Selection from crystals of three elements on the basis of elastic constant C13

Among 11 crystals of three elements, the one with an elastic constant C13 of 107.1 GPa, within 3.0 GPa, was sought. The elastic constant C13 was calculated for one candidate at a time at the PET-OMAD-S level with UPET 0.3.1. Earlier calculations provide the volume per atom for every candidate. These values are given below.

| candidate | volume per atom (Å³) |
|---|---|
| Sn6SeS5 (P-3m1) | 24.05 |
| La3Te2S (I4/mmm) | 30.00 |
| VMo3N4 (P-6m2) | 9.50 |
| YSc5N6 (P-3m1) | 11.65 |
| Ca4As2O (I4/mmm) | 22.09 |
| GaInS2 (P4/mmm) | 19.93 |
| ZnHgSe2 (P-4m2) | 25.37 |
| SrGa2H2 (P-3m1) | 15.00 |
| HfGaHg (P-6m2) | 18.57 |
| GaAuO2 (P6_3/mmc) | 11.95 |
| SrCuP (P6_3/mmc) | 20.07 |

For crystals of three elements, earlier results indicate that the elastic constant C13 is mostly lower when the volume per atom is larger. This relation was applied in selecting the candidates.

Initially, La3Te2S was calculated, and its elastic constant C13 was found to be 22.8 GPa. A crystal with a smaller volume per atom was required, since the result was too low. For Ca4As2O, with 22.09 Å³, the calculation yielded 28.4 GPa. As the value was too low, GaAuO2 was taken next because of its smaller volume per atom of 11.95 Å³. A value of 108.6 GPa was obtained. After three runs, GaAuO2 was identified as meeting the target of 107.1 GPa, with 108.6 GPa.